# Which of the crystals that contain niobium reaches a target density

Among 14 crystals that contain niobium, we look for a density of 9.0 g/cm³ within 0.3 g/cm³, computing each candidate with LAK in VASP.

For each candidate we already know the mean atomic mass, given below:

| candidate | mean atomic mass (u) |
|---|---|
| TaNbN2 (P-6m2) | 75.47 |
| TaNbW2 (F-43m) | 160.38 |
| HfTa2NbC4 (R3m) | 85.17 |
| HfNb3Si3Ge (Pm) | 76.76 |
| NbAlRu2 (Heusler) | 80.51 |
| TaNb2P3 (I4/mmm) | 76.61 |
| Cs2TaNbO6 (Fm-3m) | 63.57 |
| BaNbO3 (cubic perovskite) | 55.65 |
| NbAl10W (P312) | 45.55 |
| NbMo2N3 (P-6) | 54.47 |
| TaNb3N4 (Pmm2) | 64.46 |
| TaNbAsP (Imm2) | 94.94 |
| TiNbRe2 (C2/m) | 128.30 |
| Na2TaNbO6 (Fm-3m) | 41.58 |

Among crystals that contain niobium, a higher mean atomic mass mostly goes with a higher density, according to earlier results. We use this to pick the next candidate.

The first candidate is HfTa2NbC4, and its density comes out as 12.1 g/cm³.

The result lies above the target. We move to a lower mean atomic mass and choose NbMo2N3 (54.47 u), which yields 8.0 g/cm³.

Drawing a straight line through the last two results, we expect the target at a mean atomic mass of about 61.96 u. The nearest candidate left is Cs2TaNbO6 (63.57 u), which yields 7.4 g/cm³.

The result for Cs2TaNbO6 moves away from the target, against the rule of thumb. The mean atomic mass is not all that counts. We continue the search. Since the result is too low, we go to a higher mean atomic mass: NbAlRu2, at 80.51 u, gives 8.9 g/cm³.

The value meets the target of 9.0 g/cm³ within the tolerance, so this crystal is the one we want.